I wanted to find the biaxial strain in its plane at which the minimum direct gap of MgCl2 (single layer) reaches 5.86 eV, within 0.01 eV, using LDA calculations in FLEUR. Structural relaxation was done separately, with HSE06, before these runs. Only the settings -0.5, 0, +0.5 and +1 % are open to me for calculations.

I began with a run at +0.5 %, which gave 5.81 eV. The value is below the target. To find the direction, I tried +1 %, which gave 5.78 eV.

From a straight line through the last two runs I expected the target near -0.33 %. The run at -0.5 %, the nearest setting, gave 5.86 eV. The result lies within the tolerance of the target, so no further runs are needed.